It is to be determined at which biaxial strain in the (001) plane the volume per atom of GeO2 (rutile) reaches 9.687 Å³, within 0.040 Å³. This is answered by calculations with rigid-ion Morse in LAMMPS 22 Jul 2025. No setting other than -3, -1.5, 0, +1.5 and +3 % can be used in a run.

Starting at 0 %, the first result is 9.404 Å³.
The value obtained so far is too low. Since stretching a crystal usually gives it more volume, the next run is made with +1.5 %, which gives 9.600 Å³.
The value moved toward the target without reaching it. The setting is therefore advanced further, to +3 %, where 9.807 Å³ is obtained.
The target of 9.687 Å³ is bracketed by the results for +1.5 % and +3 %, two adjacent settings, and no further setting can be tried. Since neither result is within the tolerance, the search is ended without a match. The closest result, 9.600 Å³, belongs to +1.5 %. Interpolating linearly gives about +2.1 % for the target.